# Searching among crystals that contain gallium for a chosen band gap

Here we search among 10 crystals that contain gallium for a crystal with a band gap of 3.64 eV, give or take 0.10 eV. Each candidate is calculated separately with r2SCAN in VASP 6.6.1. For these calculations we started from crystal structures that had been relaxed with PBE.

Before calculating anything, we collect the known mean atomic mass of every candidate in a table.

\begin{tabular}{lr}
\hline
candidate & mean atomic mass (u) \\
\hline
Ga2Ag (P4/mmm) & 82 \\
GaFeSbAsO6 (R3) & 42 \\
GaAsO4 (P3\_121) & 35 \\
Sc3GaO6 (R-3) & 30 \\
Ga2CuO4 (spinel) & 38 \\
ZnGaHgSb2 (P2/m) & 116 \\
LuGaAg2O4 (P1) & 66 \\
GaAlN2 (P-4m2) & 31 \\
Sc3GaTe5Se (Pm) & 92 \\
AlGaCuO4 (R3m) & 32 \\
\hline
\end{tabular}

A helpful pattern comes from earlier results for crystals that contain gallium: when the mean atomic mass is higher, the band gap is mostly smaller. We use this to decide where to look.

To get started, we calculate ZnGaHgSb2 and obtain 0.00 eV. Since the result is too low, the next candidate should have a lower mean atomic mass. GaFeSbAsO6, at 42 u, gives 1.40 eV. To bring the value up toward the target, we pick a crystal with a lower mean atomic mass, namely Sc3GaO6 with 30 u. It yields 4.69 eV. From a linear estimate based on the last two results, the target lies at a mean atomic mass of about 34 u. Among those left, GaAsO4 is nearest (35 u) and gives 3.65 eV. That is close enough to 3.64 eV, which makes this crystal the one we wanted. We needed four runs to find it.